Here it is shown how one of 12 crystals of space group I4mm can be found with a band gap within 0.100 eV of 3.505 eV. Each calculation is made with LAK in VASP and covers a single candidate. Before these calculations, the crystal structures had been relaxed with r2SCAN.

The following table lists the mean atomic mass of each candidate, which is already known.

```
candidate,mean atomic mass (u)
HfTiN2O,54.07
TaSbSe5,99.65
NiCu3Ru,70.08
Mg2ZrTiO6,28.37
CuGe4Te2Se3,84.62
ZrTiGe2O6,38.03
TaSbO5,54.67
CeCdCuO4,54.30
WSnO5,54.65
TaSbS5,66.14
ZrWO5,50.72
HfWO5,63.19
```

For crystals of space group I4mm, the mean atomic mass and the band gap have mostly moved in opposite directions in earlier results: a higher mean atomic mass went with a smaller band gap. The next candidate is chosen on this basis. First, TaSbS5 is calculated, and a value of 0.000 eV is found. A lower mean atomic mass should bring the value up, so Mg2ZrTiO6 is chosen, with 28.37 u. Its result is 3.490 eV. With this crystal the target is reached, so no further candidates need to be calculated.